### Finding a crystal with a set ionisation energy among films that contain oxygen

This brief looks among 12 films that contain oxygen for one with an ionisation energy of 7.04 eV, with a tolerance of 0.10 eV. Runs use PBEsol+D3 in GPAW, one candidate at a time. All calculations start from structures relaxed with PBEsol.

For each candidate, the band gap is already known from earlier calculations:

| candidate | crystal structure | film | band gap (eV) |
|---|---|---|---|
| AlInO3(10-10) | P6_3/mmc | 11.3 Å | 1.3 |
| ZnO(10-10) | – | 8 Å, O at the surface | 1.0 |
| Cu4SeO(110) | P-43m | 6.6 Å | 0.6 |
| SnSiO4(010) | P2_1/c | 4.6 Å | 2.1 |
| Na2ZnGeO4(110) | C222_1 | 10.9 Å | 2.7 |
| SiO2(0001) | P3_221 | 5.5 Å | 3.7 |
| Bi2SeO2(101) | I4/mmm | 11.1 Å | 1.3 |
| BeO(11-20) | wurtzite | 8.1 Å | 6.7 |
| Ga2O3(100) | C2/m | 11.9 Å | 2.2 |
| SiGeO4(100) | P-42_1m | 6.5 Å | 3.0 |
| SnO2(100) | P4_2/mnm | 11.9 Å | 1.3 |
| GaInO3(100) | C2/m | 19.1 Å | 1.6 |

Earlier results for films that contain oxygen show that those with a larger band gap mostly have a higher ionisation energy. I use this to guide the choice. My first run is for SiO2(0001). The ionisation energy is 8.04 eV. Too high. I pick Ga2O3(100), with a smaller band gap of 2.2 eV, and get 7.08 eV. The result is close enough to 7.04 eV. I take this crystal as the answer.